Which of the crystals with the cubic perovskite structure has the electronic permittivity we are after?

Out of 10 crystals with the cubic perovskite structure, which one comes to an electronic permittivity of 6.044, within 0.200? We check the candidates one after another with PBE in Quantum ESPRESSO 7.5. For the geometry, an earlier relaxation with PBEsol was used. The table below collects the minimum direct gap of each candidate, taken from earlier calculations.

```json
[
  {"candidate": "RbCdF3", "minimum direct gap (eV)": 4.74},
  {"candidate": "KMgF3", "minimum direct gap (eV)": 7.70},
  {"candidate": "CsCdCl3", "minimum direct gap (eV)": 2.39},
  {"candidate": "SrTiO3", "minimum direct gap (eV)": 2.25},
  {"candidate": "KTaO3", "minimum direct gap (eV)": 2.85},
  {"candidate": "CaTiO3", "minimum direct gap (eV)": 2.43},
  {"candidate": "BaZrO3", "minimum direct gap (eV)": 3.44},
  {"candidate": "SrHfO3", "minimum direct gap (eV)": 4.12},
  {"candidate": "KZnF3", "minimum direct gap (eV)": 5.62},
  {"candidate": "BaTiO3", "minimum direct gap (eV)": 1.98}
]
```

Among crystals with the cubic perovskite structure, a larger minimum direct gap has mostly gone together with a lower electronic permittivity in earlier results. That helps decide which candidate to try. BaZrO3 goes first, and its electronic permittivity comes out at 4.865. The result is below the target, so we turn to a crystal with a smaller minimum direct gap, namely SrTiO3 (2.25 eV), which gives 6.233. So this is the crystal we set out to find, and it took two runs to get there.